Selection from crystals of space group Pm on the basis of volume per atom

A crystal with a volume per atom of 13.07 Å³, within 0.50 Å³, was searched for among 10 crystals of space group Pm. To this end, the volume per atom was computed with UPET 0.3.1, using PET-OMAD-S, for one candidate at a time. For each candidate, the mean atomic mass is already known and is given in the table below.

```
candidate	mean atomic mass (u)
Ge5SnN8	42.42
V3In3N8	43.52
HfSiGe3SnN8	46.80
Al3Ga2In3As8	72.76
Ge5Sn2C	76.57
Ni3PdSi2Sn2	72.01
ScRh6Se2C2	76.76
Si3Ge5	55.93
ZrHfTi2Si4	59.72
AlGaIn6As8	86.56
```

Among crystals of space group Pm, a higher mean atomic mass has been found in earlier results to go mostly with a larger volume per atom, and the selection was guided accordingly. The calculation for ZrHfTi2Si4, chosen as the first candidate, yielded 15.83 Å³. A crystal with a lower mean atomic mass was required, since the result was too high. For Si3Ge5, with 55.93 u, the calculation yielded 21.60 Å³. With Si3Ge5, the result departed from the target despite the rule of thumb, so the mean atomic mass is evidently not decisive on its own. The search was then continued. As the value was too high, V3In3N8 was taken next because of its lower mean atomic mass of 43.52 u. A value of 14.49 Å³ was obtained. As the value was too high, Ge5SnN8 was taken next because of its lower mean atomic mass of 42.42 u. A value of 12.99 Å³ was obtained. With 12.99 Å³, Ge5SnN8 satisfies the target of 13.07 Å³, and the search was concluded after four runs.